Dependence of the minimum direct gap of InHgPSe (R3m) on the thickness of a film with (11-20) faces

A search was made for the thickness of a film with (11-20) faces at which the minimum direct gap of InHgPSe (R3m) equals 1.043 eV to within 0.008 eV, using BEEF-vdW as implemented in VASP. The crystal structures used in these calculations had previously been relaxed with HSE06. Only the settings 6.3, 8.4, 10.5 and 12.6 Å can be examined, as the runs are restricted to these values.

The value obtained at 8.4 Å, the starting point, is 1.018 eV. The result lies below the target. To find out which way to go, a further run at 12.6 Å was performed, which gives 0.724 eV.

The previous step went the wrong way, so the setting was moved in the opposite direction, to 6.3 Å, where the value is 1.038 eV. This lies within the tolerance, and the search ended there.